The question is at which pressure the minimum direct gap of SrO (rock salt) reaches 5.048 eV, within 0.004 eV. I answer it with HSE06@PBE calculations in GPAW 26.7.0. The geometries had been relaxed with r2SCAN before I ran these calculations. The protocol allows runs at 0, 2, 4, 6 and 8 GPa and at no other settings.

My first calculation is at 0 GPa, with a result of 5.113 eV.

Because the starting setting was already at the edge of the range and its result was too high, the search can only move in one direction. I take 4 GPa and obtain 5.070 eV.

I estimate the target at about 6.0 GPa with a straight line through the previous two runs. Running at 6 GPa, the nearest setting, I obtain 5.051 eV.

This is within the tolerance, so I stop here.